The task is to find the share of In replaced by Ga that gives In2AsN (Pmn2_1) a formation energy of 0.0950 eV/atom, to within 0.0030 eV/atom. The runs use PBE in Quantum ESPRESSO. Calculations are available only at the following settings: 0, 25, 50, 75 and 100 %.

The first run, at 25 %, gives 0.0885 eV/atom. Since the result is too low and one run cannot tell the direction, a second run follows at 75 %. It gives -0.0943 eV/atom.

The last step went the wrong way, so 0 %, on the other side, comes next. It gives 0.0951 eV/atom. The result is close enough to the target of 0.0950 eV/atom, and the search stops here.

All runs from this section are collected in the following table in the order they were carried out.

```
share replaced (%)  formation energy (eV/atom)
25                                      0.0885
75                                     -0.0943
0                                       0.0951
```